The goal is the strain along [0001] under uniaxial stress that brings the volume per atom of Li3Zr2Ir3B (R3m) to 13.558 Å³, with a tolerance of 0.008 Å³. The runs use PET-OMAD-S in UPET 0.3.1. The search is limited to the settings -2.25, -1.5, -0.75 and 0 %.

A first run at 0 % returns 13.730 Å³. The current result is too high, and stretching a crystal usually gives it more volume. The next run therefore uses -0.75 % and yields 13.672 Å³. A straight line through the two latest results meets the target near -2.22 %, so the next run uses -2.25 % and returns 13.561 Å³. The result matches the target of 13.558 Å³ within the tolerance, and the search stops after three runs.

The table below lists all runs described above in the order in which they were made.

<table>
<tr><th>strain (%)</th><th>volume per atom (Å³)</th></tr>
<tr><td>0</td><td>13.730</td></tr>
<tr><td>-0.75</td><td>13.672</td></tr>
<tr><td>-2.25</td><td>13.561</td></tr>
</table>